At which pressure does the mean nearest-neighbour distance of KScRu2O6 (P4/mmm) equal 2.050 Å, within 0.002 Å? The question is answered by AM05 calculations in VASP. The setting can take only the values 0, 3, 6 and 12 GPa, and no others are available for calculation.

The search begins at 12 GPa, where the result is 2.023 Å. At this stage the result was too low. It is known that pressure usually brings the atoms closer together. Accordingly, the search moved to 6 GPa, where the calculated value was 2.040 Å. A straight line through the last two runs reaches the target at about 2.5 GPa. The nearest available setting, 3 GPa, gives 2.049 Å. This meets the target: at 3 GPa the value is 2.049 Å, after three runs.